**Selecting among crystals that contain molybdenum by shear modulus**

We screened 14 crystals that contain molybdenum for a shear modulus of 163.9 GPa, within 4.0 GPa, by calculating one candidate at a time with PET-OMAD-S in UPET 0.3.1. Values of the formation energy from earlier calculations were available for all candidates and are given below.

```
candidate         formation energy (eV/atom)
WMoSi4 (C2/m)                         -0.522
WMoC (P3m1)                           -0.080
AlMo (Cmmm)                           -0.124
Ta3Mo3C5N (P2)                        -0.422
PtMo6Si (Pm-3)                        -0.282
TaWMoAs3 (P3m1)                       -0.257
TiMo2N (P4/nmm)                       -0.897
TaWMo2 (Heusler)                      -0.124
Ta2ReMoP4 (Pmm2)                      -0.735
Mo6SiGe (Pm-3)                        -0.288
Ta5W4Mo (P4/mmm)                      -0.094
TaMoN2 (P-3m1)                        -0.862
VMoC2 (R-3m)                          -0.236
WMoSi4 (Pmmn)                         -0.522
```

Earlier results for crystals that contain molybdenum showed that those with a higher formation energy mostly had a lower shear modulus. This trend guided the choice of candidates. For TaWMo2, calculated first, the shear modulus came out as 93.8 GPa. This result was too low, so a crystal with a lower formation energy was taken next: WMoSi4 (C2/m), with -0.522 eV/atom, gave 163.6 GPa. The result met the target of 163.9 GPa within the tolerance, and this crystal was taken as the one sought.